We want to find the biaxial strain in the (110) plane at which GaInN2 (P-4m2) has a strain normal to the plane of -1.3 %, give or take 0.2 %. To find it, we run PBEsol calculations in Quantum ESPRESSO. The available settings are limited to -2, -1, +1 and +2 %.

At +2 %, the first calculation yields -2.5 %. Our current value is too low, and a crystal that is stretched in a plane usually gets thinner across it. The search therefore moves to -1 %, which gives 1.2 %.

A straight line through the last two runs reaches the target at about +1.0 %. The nearest setting available is +1 %, which gives -1.2 %. This lies within the tolerance around the target of -1.3 %, and the search stops after three runs.